Share of Ti replaced by Zr as a handle on the density of TiNiGe (half-Heusler)

So, for TiNiGe (half-Heusler), we're looking for the share of Ti replaced by Zr where the density comes out at 7.415 g/cm³, within 0.030 g/cm³. Each run is an HSE06 calculation in the unnamed code. The runs available to us cover 0, 25, 50, 75 and 100 %, and nothing in between.

We start at 50 % and get 7.090 g/cm³. This falls short of the target. One result alone doesn't tell us which way to go, so a second run at 75 % follows and gives 7.252 g/cm³.

Still short of the target after that step, so the next run goes further, to 100 %. It gives 7.412 g/cm³. So we are within the tolerance of the target and can stop here.